Which of 11 crystals that contain oxygen has a density of 6.4 g/cm³, within 0.2 g/cm³? We calculate the density for one candidate at a time, with vdW-DF-cx in SIESTA. We already know the mean atomic mass for each candidate:

```
candidate,mean atomic mass (u)
LaMgTlMoO6 (F-43m),56
Ag2O (Pn-3m),77
HfSnO4 (R-3m),60
TiO2 (P4_2/nmc),27
InCuO2 (P6_3/mmc),53
ScHO2 (Cmc2_1),19
BaSn3O4 (Cm),70
CaTiCl2O2 (Pmm2),32
Ga2O3 (C2/m),37
Sr3SeO2 (I4/mmm),62
Mg2Zn2SiSnO8 (Imm2),32
```

Earlier data on crystals that contain oxygen show a trend. Those with a higher mean atomic mass mostly also have a higher density. We let this trend guide the search.

1. Candidate one is ScHO2. The calculation gives 3.1 g/cm³.
2. Below the target. Next comes LaMgTlMoO6, with a higher mean atomic mass of 56 u. It gives 7.4 g/cm³.
3. A straight line through the last two results puts the target at a mean atomic mass of about 47 u. InCuO2 comes nearest among those left, with 53 u. It gives 6.2 g/cm³.

This is the crystal we are looking for, so the search ends.